The band gap of SiGeO4 (Ima2) is to be brought to 3.98 eV, within 0.01 eV, by choosing the pressure. The calculations use Quantum ESPRESSO with PBE. Calculations can be done at 0, 1.5, 3 and 6 GPa and at no other setting.

The first run, at 3 GPa, gives 4.04 eV. The value is too high. Since a single run does not show the direction, a second one follows at 6 GPa and gives 4.14 eV.

A straight line through the last two runs reaches the target at about 1.2 GPa. The nearest setting available is 1.5 GPa, which gives 3.98 eV. With this value the target of 3.98 eV is met, and no further run is needed.